### Looking through crystals of space group Amm2 that contain oxygen for the right formation energy

I went looking among 8 crystals of space group Amm2 that contain oxygen for one with a formation energy of -3.3012 eV/atom (tolerance 0.0300 eV/atom), running SIESTA with PW91 on one candidate after another.

The table below lists the volume per atom of each candidate, which I took from earlier calculations.

| candidate | volume per atom (Å³) |
|---|---|
| HfTiPb2O6 | 13.8 |
| Sr3ZrHfSnO9 | 14.3 |
| CaTi2PbSO5 | 15.1 |
| La4Se3S2O2 | 25.8 |
| Ca2Ti2SO5 | 14.3 |
| Ti2Pb2SO5 | 15.9 |
| TaNbV2O10 | 15.8 |
| BaTiO3 | 13.4 |

I chose with one rule in mind: for crystals of space group Amm2 that contain oxygen, earlier results show the volume per atom and the formation energy mostly rise together, so a larger volume per atom points to a higher formation energy. I began with Ti2Pb2SO5 and found a formation energy of -2.1889 eV/atom. Too high. Next I took BaTiO3, whose volume per atom is smaller (13.4 Å³), and got -3.3130 eV/atom. So this is the crystal I was looking for, and I stopped after two runs.